At which share of Cd replaced by Zn does the mean nearest-neighbour distance of CdO (rock salt) come to 2.31 Å, to within 0.01 Å? This question is addressed through PBEsol calculations carried out in the unnamed code. The available settings are limited to 0, 25, 50, 75 and 100 %, and calculations at intermediate values are not possible.

The initial run was made at 75 % and produced 2.20 Å. This value is too low, and a single run does not show in which direction to proceed. A second run was therefore made at 25 %, giving 2.30 Å. This value agrees with the target of 2.31 Å within the tolerance, and the search ends here.